To find a minimum direct gap of 1.5 eV within 0.1 eV among 11 films that contain tellurium, we calculated the candidates one at a time with PBEsol in VASP 6.6.1.

Earlier calculations give the mean nearest-neighbour distance of each candidate, listed below.

```
candidate         crystal structure                     film  mean nearest-neighbour distance (Å)
BaPbTe2(110)                      –  10 Å, Pb at the surface                                 3.20
TeO2(001)                         –   9 Å, Te at the surface                                 1.89
MgZnTe2(11-20)                 P3m1                   11.0 Å                                 2.64
CdTe(10-10)                wurtzite                   11.9 Å                                 2.77
MgHg2Te2S(11-20)               P3m1                    4.5 Å                                 2.58
Zn4HgTe5(11-20)                 R3m                    4.4 Å                                 2.58
ZnTe(10-10)                wurtzite                   14.8 Å                                 2.59
Hg2TeSe(11-20)                  R3m                    6.7 Å                                 2.66
PbTe(001)                 rock salt                    6.4 Å                                 3.00
Zn3TeSeS(100)                  Imm2                    8.1 Å                                 2.38
Te8Se(100)                       C2                    3.7 Å                                 2.73
```

Among films that contain tellurium, a larger mean nearest-neighbour distance has mostly gone with a smaller minimum direct gap in earlier results, and the search uses that as a guide.

The search begins with Zn4HgTe5(11-20), at 2.0 eV.

Too high. We move to a larger mean nearest-neighbour distance and try CdTe(10-10) (2.77 Å), which gives 1.2 eV.

From the last two results, a straight line suggests a mean nearest-neighbour distance of roughly 2.70 Å. We try Te8Se(100) (2.73 Å), the nearest remaining, and get 1.3 eV.

Since that is too low, we pick ZnTe(10-10), whose mean nearest-neighbour distance is smaller at 2.59 Å. Its result is 1.6 eV.

That fits, so the search stops with this crystal.